This search looks for the biaxial strain in the (10-10) plane at which the density of NiRuGe4 (R-3m) comes to 7.891 g/cm³, to within 0.006 g/cm³. PET-OMAD-S calculations, run in UPET. We can compute at -1, 0, +1 and +2 %, and at no setting in between.

The first calculation, at +2 %, returns 7.811 g/cm³. Current result: too low. Because stretching a crystal usually lowers its density, +1 % is the setting to try next. The run gives 7.849 g/cm³.

A straight line through the last two runs reaches the target near -0.1 %. Nearest available setting 0 % gives 7.890 g/cm³. Close enough to the target of 7.891 g/cm³. Search finished.